Which of the crystals of space group P3m1 that contain palladium has the wanted maximum zone-centre phonon frequency without LO shift

I was looking for one among 14 crystals of space group P3m1 that contain palladium with a maximum zone-centre phonon frequency without LO shift of 219.51 cm⁻¹, to within 7.00 cm⁻¹. Each candidate was calculated in turn in UPET using PET-OMat-S. I already had the mean atomic mass for all candidates:

```
candidate     mean atomic mass (u)
InAuPd2                      131.2
InCoAgPd                      97.0
CuPd2Sb                       99.5
CoNiPd                        74.7
NiAuPd2                      117.1
V3Pd3Pt2Ge2                  100.8
AgPd2Sn2                     111.6
Ni3PdSiGe                     63.9
MnFePd9Pt                    105.3
In3Ni2Au3Pd4                 123.2
NiPd2RuSi2                    71.5
Pd2Pt2Te2SeS                 121.2
CoPdRuSi6                     48.3
Fe3CoPd2                      73.2
```

In earlier results for crystals of space group P3m1 that contain palladium, the maximum zone-centre phonon frequency without LO shift was mostly lower when the mean atomic mass was higher, which I used to pick the next candidate.

1. My first pick was CoPdRuSi6, with a result of 361.00 cm⁻¹.
2. The result was above the target, so the next candidate needed a higher mean atomic mass. I chose MnFePd9Pt (105.3 u), which gave 217.99 cm⁻¹.

With this crystal inside the tolerance, the search was complete after two runs.